This search targets a mean nearest-neighbour distance of 2.3462 Å, within 0.0020 Å, for GaP (zinc blende), varying the biaxial strain in the (001) plane. All runs use r2SCAN in VASP 6.6.1. Runs can be performed at -1.5, 0, +1.5 and +3 %, and at no other setting.

Starting at 0 %, the calculation returns 2.3609 Å.

It is known that stretching a crystal usually moves its atoms apart. As the value was too high, the search moved to -1.5 %, and the result was 2.3474 Å. The deviation from the target is within the tolerance. The search therefore ends.